At what biaxial strain in the (0001) plane does the maximum zone-centre phonon frequency without LO shift of GaIn2N3 (P-3m1) reach 561 cm⁻¹, within 2 cm⁻¹? Calculations with PBEsol in VASP are used to answer this. Calculations are available only at 0, +1, +2 and +3 %.

The search begins at +1 %, with a result of 548 cm⁻¹. This falls short of the target. A second run at +3 % is needed to find the direction, and it gives 521 cm⁻¹.

The last two runs, joined by a straight line, point to about 0.0 %. At 0 %, the nearest available setting, the result is 562 cm⁻¹. The target value 561 cm⁻¹ is reached within the tolerance, which ends the search.